The target is a longitudinal speed of sound of 3.36 km/s for AuSn (NiAs type), with an accepted deviation of 0.01 km/s. The required pressure is found from a series of PBEsol calculations in VASP. Only the settings 0, 0.5, 1, 1.5 and 2 GPa are available for runs.

At 0 GPa, a value of 3.23 km/s is obtained in the first run. Because the first run was placed at the end of the available range and its value was too low, the search is restricted to the settings on one side. The next run uses 0.5 GPa, and 3.27 km/s is obtained. A straight line through the last two runs reaches the target at about 1.62 GPa. The nearest available setting, 1.5 GPa, is used next and gives 3.33 km/s. From a linear estimate based on the last two results, the target is expected near 2.00 GPa. The closest setting that can be used is 2 GPa, where 3.36 km/s is obtained. This is within the tolerance around the target of 3.36 km/s, and the search is ended after four runs.